### Biaxial strain in the (10-10) plane at which FeNi2O3 (P-3m1) attains the wanted density

For FeNi2O3 (P-3m1), the biaxial strain in the (10-10) plane giving a density of 6.764 g/cm³ within 0.004 g/cm³ is located with vdW-DF-C09 calculations in SIESTA. The settings available for runs are limited to -0.8, 0, +0.8 and +1.6 %.

The first run, at +1.6 %, gives 6.683 g/cm³.

It is known that stretching a crystal usually lowers its density. With the current value too low, +0.8 % was therefore chosen next, and 6.698 g/cm³ was obtained.

Not far enough yet. The next run is made further on, at 0 %, and gives 6.749 g/cm³.

The last step went the right way but not far enough, so -0.8 % is tried next. It gives 6.763 g/cm³.

This result lies within the tolerance of the target value, so no further runs were made.